Here the question is at what biaxial strain in the (001) plane the maximum atomic spin moment of Fe3C (Pnma) comes to 1.819 μB within 0.008 μB, and it is answered by PBEsol calculations run in GPAW. Only the settings -2.4, -1.6, -0.8 and 0 % were accessible in the calculations.

A value of 1.685 μB is obtained in the first run, at −2.4 %. Here the opening run sat at a limit of the range and came out too low. The search therefore turns to the remaining side, where −1.6 % gives 1.747 μB.

From a straight line through the two most recent results, the target should be met at roughly −0.67 %. At −0.8 %, the nearest available setting, the result is 1.797 μB. The last step went in the right direction but not far enough, so the next run is at 0 %, which gives 1.835 μB. The settings −0.8 % and 0 % are neighbours among those available, and the target of 1.819 μB lies between their results. Neither result is within the tolerance, however. The closer of the two is 0 %, with 1.835 μB, and a straight line between the two results reaches 1.819 μB at about −0.34 %.